The question is at which pressure the minimum direct gap of Si2N2O (Cmc2_1) reaches 8.043 eV, within 0.030 eV. Calculations with GLLB-SC in GPAW provide the answer. The atomic positions and cell shapes had been optimized beforehand with PBEsol. Calculations are available only at 0, 1.5, 3 and 6 GPa, so the search is confined to these settings.

The search begins at 6 GPa, where the value is 8.529 eV.
With the first run placed at one end of the range of settings and its result too high, the remaining candidates all lay on one side, and the following run, at 1.5 GPa, gave 8.151 eV.
From the last two runs, a linear estimate puts the target at roughly 0.2 GPa. The closest setting that can be used is 0 GPa, where the value is 8.027 eV.
That result falls within the tolerance, which brought the search to an end.